For Hg2TeSe (R3m), the mean nearest-neighbour distance depends on the strain along [0001] under uniaxial stress. We look for the setting that gives 2.7210 Å, within 0.0003 Å, using PBE+D3 in SIESTA 5.4.2. Runs can only be made at -2, -1, 0, +1 and +2 %.

Our first run is at −2 %. It yields 2.7135 Å.

Here the result is too low. Since stretching a crystal usually moves its atoms apart, we can tell where to look rather than guess. The next run uses −1 %, and it yields 2.7165 Å.

The last step went the right way but not far enough. The next run goes further, to 0 %, and gives 2.7200 Å.

We moved in the right direction, but not far enough. So we continue to +1 %, which gives 2.7216 Å.

The search ends without a match. The results for 0 % and +1 % bracket 2.7210 Å, yet neither falls within the tolerance. We keep +1 % as the closest, at 2.7216 Å. A linear estimate places the target near +0.6 %.